### Finding the biaxial strain in the (001) plane that gives ZrHf2TiO8 (P-42m) a chosen maximum zone-centre phonon frequency without LO shift

At which biaxial strain in the (001) plane does ZrHf2TiO8 (P-42m) have a maximum zone-centre phonon frequency without LO shift of 714.70 cm⁻¹, within 1.00 cm⁻¹? Calculations with PET-OMat-S in UPET provide the answer. The calculations can only be run at the following settings: -1.5, -0.75, 0, +0.75 and +1.5 %.

The first run, at 0 %, gives 724.29 cm⁻¹. This value lies above the target. One run alone does not tell us in which direction to go, so we try +1.5 % next and obtain 714.34 cm⁻¹. The result therefore meets the target of 714.70 cm⁻¹ within the tolerance, and we end the search. Between the runs, an interpolation places the exact value of 714.70 cm⁻¹ at about +1.446 %.